Search for a given volume per atom in crystals of space group Pnnm

One candidate at a time, PET-OMat-S runs in UPET 0.3.1 look for a crystal among 8 crystals of space group Pnnm with a volume per atom of 15.90 Å³, within 0.30 Å³.

Known mean atomic mass of the candidates:

| candidate | mean atomic mass (u) |
|---|---|
| CN | 13 |
| FeHSe2 | 54 |
| WSb2 | 142 |
| Mg3B2O6 | 17 |
| CuPtGe2 | 101 |
| OsAs2 | 113 |
| Ag2B | 76 |
| RuAs2 | 84 |

The choice is guided by earlier results for crystals of space group Pnnm: a higher mean atomic mass has mostly come with a larger volume per atom.

Starting with WSb2, the calculated volume per atom is 23.58 Å³. This is too high. The next candidate should have a lower mean atomic mass. Ag2B, at 76 u, gives 15.71 Å³. This is the crystal that was wanted, and the search ends.